Which biaxial strain in the (0001) plane puts the mean nearest-neighbour distance of Zn3HgTe2S2 (P3m1) at 2.4250 Å, allowing 0.0010 Å either way? Runs with PBEsol in VASP provide the answer. The calculations could be run only at -3, -2, -1 and 0 %.

At 0 %, the first calculation yields 2.4538 Å.

The value stands too high at this point. Because stretching a crystal usually moves its atoms apart, the right move is clear. The search goes to -1 %. There it finds 2.4442 Å.

By a linear estimate, the target lies near -3.0 %. The next run uses the closest setting, -3 %. It returns 2.4255 Å.

The search ends at -3 %, with a value of 2.4255 Å. It met the target after three runs.